Our aim is a mean nearest-neighbour distance of 2.777 Å for Nb (bcc), within 0.006 Å. The setting to vary is the share of Nb replaced by W, and each run is a MACE-MPA-0 calculation in MACE 0.3.16. Runs can be done at 0, 12.5, 62.5, 75 and 100 %, but not at any setting in between or beyond.

The search begins at 100 %, with a result of 2.749 Å. The value from the first run, taken at one end of the settings, is too low. Settings on one side are all that is left to try. Next comes 62.5 %, giving 2.793 Å. From a straight line through the two latest results, the target should be reached at about 76 %. Running at 75 %, the nearest option, gives 2.779 Å. That is close enough to the target of 2.777 Å, so the search ends after three runs.